The question is which share of O replaced by Se brings the lattice parameter c of Ta2O5 (Cmmm) to 3.832 Å within 0.003 Å. It is answered by runs with HSE06 in the unnamed code. Results can be obtained at 0, 2, 3.33 and 5 % only.

The first run, at 0 %, gives 3.849 Å.

The first run used an end setting. Its result is too high. So the remaining candidates all lie on one side. The run at 3.33 % comes next. It yields 3.820 Å.

A straight line through the last two runs reaches the target near 2.0 %. The nearest available setting is 2 %, which gives 3.831 Å.

This is within the tolerance. The search ends.